Screening crystals that contain tungsten for a chosen Fermi velocity

We seek a crystal among 10 crystals that contain tungsten with a Fermi velocity of 2.7 ×10⁵ m/s, within 0.1 ×10⁵ m/s. The Fermi velocity is computed for one candidate at a time. The calculations use PW91 in FLEUR. The geometry of each crystal was first relaxed with PBEsol.

Below, each candidate appears with its known mean atomic mass.

| candidate | structure | mean atomic mass (u) |
|---|---|---|
| TiWC2 | Pmm2 | 63.9 |
| AgW3 | Cu3Au type | 164.8 |
| NbWC2 | Pmm2 | 75.2 |
| TaWC2 | Pmm2 | 97.2 |
| Ni2WSn | Heusler | 105.0 |
| NbW2Mo | P4mm | 139.1 |
| VWC2 | Pmm2 | 64.7 |
| HfWN2 | P3m1 | 97.6 |
| NiW | R-3m | 121.3 |
| AgW3 | Cmmm | 164.8 |

Among crystals that contain tungsten, a higher mean atomic mass mostly goes with a higher Fermi velocity. Earlier results show this. We use it to pick the next candidate.

AgW3 (Cu3Au type) is calculated first. Its Fermi velocity is 6.4 ×10⁵ m/s.

This is too high. So a crystal with a lower mean atomic mass comes next. That is TaWC2, with a mean atomic mass of 97.2 u. It gives 3.7 ×10⁵ m/s.

The last two results define a straight line. It reaches the target at a mean atomic mass of roughly 72.2 u. The nearest candidate left is NbWC2, at 75.2 u, which gives 3.6 ×10⁵ m/s.

Too high. The next candidate needs a lower mean atomic mass. We take TiWC2, at 63.9 u. The result is 2.7 ×10⁵ m/s.

This matches the target of 2.7 ×10⁵ m/s. The crystal sought is found after four runs.